### Tuning of the linear thermal expansion coefficient at 300 K of ZnS (wurtzite) by pressure

At which pressure does the linear thermal expansion coefficient at 300 K of ZnS (wurtzite) come to 2.6 ×10⁻⁶/K, within 0.2 ×10⁻⁶/K? This is answered by PBEsol calculations carried out in VASP 6.6.1. Only 0, 2.5, 5 and 7.5 GPa are supported as settings for new runs.

The calculation at 0 GPa yields 6.5 ×10⁻⁶/K.

The opening run at the outermost setting gave too high a value. The search was accordingly continued on the only side left, with 2.5 GPa, for which 4.9 ×10⁻⁶/K was obtained.

A linear estimate from the last two runs puts the target near 6.1 GPa. At 5 GPa, the closest setting available, 3.7 ×10⁻⁶/K is obtained.

From a straight line through the last two results, the target is expected at about 7.3 GPa. The run at 7.5 GPa, the nearest possible, gives 2.6 ×10⁻⁶/K.

The target of 2.6 ×10⁻⁶/K is thus met within the tolerance, and the search is concluded after four runs.